Finding the number of layers that gives GeS2 (P4_2/nmc) a chosen electron affinity

We searched for the number of layers that gave GeS2 (P4_2/nmc) an electron affinity of 4.215 eV, within 0.020 eV. The calculations used PBEsol+D3 in GPAW 26.7.0. We did not relax the structures here. That had been done earlier with PBE+D3(BJ). The available settings were 1, 2, 3 and 4 layers. No others could be used.

The search began at 2 layers, which gave 4.416 eV. That was too high. One run did not show which way to go, so we tried 1 layer. It gave 4.207 eV. The result was close enough to the target of 4.215 eV. The search ended after two runs.